Tuning AuPdSn8 (C222) to a wanted volume per atom by varying the biaxial strain in the (001) plane

The question is at which biaxial strain in the (001) plane the volume per atom of AuPdSn8 (C222) reaches 25.63 Å³, within 0.03 Å³. I answered it with PBE calculations in GPAW. The settings available are -0.75, 0, +0.75 and +1.5 %. No other values can be run.

The run at 0 % is the starting point, and it yields 25.44 Å³.

The value so far is too low. Since stretching a crystal usually gives it more volume, the next setting to try is +1.5 %, and that gives 25.85 Å³.

Drawing a straight line through the last two points puts the target near +0.70 %. The closest setting I can use is +0.75 %, and it gives 25.64 Å³.

That meets the target within the tolerance, and the search ends here.